Selecting from crystals that contain gallium by estimated Vickers hardness

This section searches 9 crystals that contain gallium for one with an estimated Vickers hardness of 4.65 GPa, within 0.10 GPa, calculating one candidate at a time with MACE-MPA-0+D3(BJ) in MACE.

From earlier calculations, the bulk modulus of every candidate is already known, as listed below.

| candidate | structure | bulk modulus (GPa) |
|---|---|---|
| GaAlN2 | P3m1 | 178.50 |
| GaInSb2 | P-4m2 | 49.32 |
| GaAlAs2 | P3m1 | 82.37 |
| Ga2SbP | Pmc2_1 | 71.31 |
| Ga5InAs6 | P3m1 | 69.03 |
| AlGa3SbAs3 | R3m | 66.76 |
| Ga4Sb2AsP | Pm | 66.73 |
| GaAlP2 | P3m1 | 93.27 |
| GaAlSb2 | P3m1 | 57.59 |

Among crystals that contain gallium, a higher bulk modulus has mostly gone with a higher estimated Vickers hardness in earlier results, and the search uses this as a guide.

Starting with GaAlSb2, the calculation gives 3.92 GPa. Too low. Moving to a higher bulk modulus, the next choice is AlGa3SbAs3 (66.76 GPa), which yields 4.62 GPa. That is close enough to 4.65 GPa, so the search stops after two runs.